## Determination of the share of Ga replaced by Al that yields a target density in GaInSeS (P3m1)

The question addressed here is at which share of Ga replaced by Al the density of GaInSeS (P3m1) reaches 4.30 g/cm³, within 0.03 g/cm³. It is answered by PBE+D3(BJ) calculations in the unnamed plane-wave code. Calculations can be carried out only at 0, 33.3, 66.7, 83.3 and 100 %.

Starting at 0 %, the calculation returns 4.87 g/cm³. The search began at an extreme of the available settings. The value obtained there was too high, which leaves only settings on one side. Of these, 33.3 % is taken next and gives 4.63 g/cm³. The straight line through the two most recent results meets the target at roughly 79 %. At 83.3 %, the nearest setting that can be used, the calculation gives 4.30 g/cm³. This value meets the target of 4.30 g/cm³ within the tolerance, and no further run is needed.